# Finding the biaxial strain in the (001) plane at which TiSi (Pnma) reaches the wanted mean nearest-neighbour distance

At which biaxial strain in the (001) plane does the mean nearest-neighbour distance of TiSi (Pnma) come to 2.482 Å, within 0.001 Å? We answer this with r2SCAN calculations in VASP. The available settings are limited to 0, +0.75, +1.5 and +2.25 %.

The first run, at 0 %, gives 2.477 Å. So far the result is too low, and stretching a crystal usually moves its atoms apart. The search therefore moves to +0.75 %, giving 2.482 Å. The target, 2.482 Å, is met within tolerance. Search complete.